Here is a search problem. For Ag (fcc), at which uniaxial strain along z does the shortest interatomic distance come to 2.859 Å within 0.002 Å? The runs use r2SCAN in the unnamed plane-wave code. Keep in mind that results can be obtained for -3, -2.5, -2, -1.5, -1, -0.5 and 0 % only, so those are the settings we can check.

Our first try is at -1.5 %, and it comes out at 2.880 Å.

The value so far is too high. Since stretching a crystal usually moves its atoms apart, the next setting should be -3 %. It gives 2.859 Å. This is within the tolerance, so the search ends here.